Matching a set mean nearest-neighbour distance within a group of crystals of space group Cmcm

Calculations with rev-vdW-DF2 in VASP search 17 crystals of space group Cmcm for a mean nearest-neighbour distance of 2.5345 Å, within 0.0500 Å. One candidate is calculated at a time.

The table below gives the known mean atomic mass of every candidate.

| candidate | mean atomic mass (u) |
|---|---|
| MoO3 | 36.0 |
| WO2F2 | 50.8 |
| AgBiTeCl2 | 103.1 |
| HgSe | 139.8 |
| Sn2SbS2I3 | 100.5 |
| Sn3SO6 | 48.4 |
| AlInBN3 | 32.4 |
| CoPbH3 | 53.8 |
| Si2O3 | 20.8 |
| AgBiSeCl2 | 93.3 |
| AgBiSCl2 | 84.0 |
| B2SbN3 | 30.9 |
| TaPtTe5 | 144.9 |
| AgCl | 71.7 |
| AlGaBN3 | 24.9 |
| TiSe5 | 73.8 |
| CuBiCl2O | 71.9 |

In crystals of space group Cmcm, the mean atomic mass and the mean nearest-neighbour distance mostly rise together, as earlier results show. Those with a higher mean atomic mass thus tend to have a larger mean nearest-neighbour distance. This guided the search.

1. The search begins with Sn2SbS2I3, which gives 2.9066 Å.
2. This exceeds the target. TiSe5 is chosen next, since its mean atomic mass of 73.8 u is lower. The result is 2.5221 Å.

The crystal meets the condition. The search took two runs.